Target: a volume per atom of 10.096 Å³ for ZrTi2N3 (P2/m), with a tolerance of 0.010 Å³. The setting to vary is the strain along [010] under uniaxial stress, and the calculations use PBEsol in VASP. Only the settings -2.4, -1.2, 0, +1.2 and +2.4 % are available, so the search is limited to these values.

The search opens with a run at 0 %, which gives 10.220 Å³. The current value is too high. From physics, stretching a crystal usually gives it more volume. That points us to −1.2 %, and the run gives 10.160 Å³. Following a straight line through the two latest results, the target should lie near −2.5 %. The run at −2.4 %, the nearest setting, gives 10.099 Å³. This meets the target of 10.096 Å³ within the tolerance. The search is complete.